Adjustment of share of N replaced by As to a target lattice parameter a in BN (zinc blende)

Calculations with HSE06, carried out in the unnamed plane-wave code, are used to find the share of N replaced by As at which BN (zinc blende) has a lattice parameter a of 4.209 Å, to within 0.060 Å. At settings other than 0, 25, 50, 75 and 100 %, no runs could be done.

The calculation at 100 % serves as a starting point and gives 4.772 Å. The first run was made at one end of the available range of settings, and its value was too high. Only settings on one side therefore remain, and the next run, at 50 %, gives 4.223 Å. The deviation from the target is now within the tolerance, and the search is concluded.